## Finding the share of Ni replaced by Co at which VNi4Mo (C2/m) reaches a target lattice parameter a

This search targets a lattice parameter a of 4.4050 Å (within 0.0020 Å) for VNi4Mo (C2/m) by varying the share of Ni replaced by Co. All runs use PBE in VASP 6.6.1. For this question I was limited to 0, 25, 50, 75 and 100 %.

My first run, at 50 %, gives 4.4146 Å. This is too high, and a single run does not show which direction to take, so I run a second calculation at 0 %. It gives 4.4506 Å. A linear estimate from the last two points gives about 63 %. I therefore run at 75 %, the nearest available setting, and get 4.4047 Å. The run at 75 % gives 4.4047 Å and thus meets the target. In total, I needed three runs.